Objective: one of 14 crystals of space group I4/mmm that contain nickel with a heat capacity at 300 K of 24.2 J/(K·mol of atoms), to within 0.1 J/(K·mol of atoms). Method: PBEsol in VASP, one candidate per run.

Earlier calculations give the mean nearest-neighbour distance of each candidate:

| candidate | mean nearest-neighbour distance (Å) |
|---|---|
| TaNi3 | 2.54 |
| Ni2Si | 2.28 |
| TaNi2 | 2.57 |
| NiCuSn | 2.52 |
| CaNi2Si2 | 2.44 |
| CaNi2P2 | 2.40 |
| YNi2Si2 | 2.43 |
| SrNi2Ge2 | 2.53 |
| HfNi2Si2 | 2.37 |
| LaNi2P2 | 2.44 |
| LuNi2B2C | 1.83 |
| TlNi2S2 | 2.43 |
| CaNi2As2 | 2.49 |
| NbNi3 | 2.54 |

Among crystals of space group I4/mmm that contain nickel, previous calculations indicate that those with a larger mean nearest-neighbour distance mostly have a higher heat capacity at 300 K, which is used to select the next candidate.

The first calculation, for TaNi3, yields 23.8 J/(K·mol of atoms).

The value falls short of the target. TaNi2, whose mean nearest-neighbour distance is larger at 2.57 Å, is calculated next. It gives 24.2 J/(K·mol of atoms).

TaNi2 meets the target with 24.2 J/(K·mol of atoms) (target 24.2 J/(K·mol of atoms)), after two runs.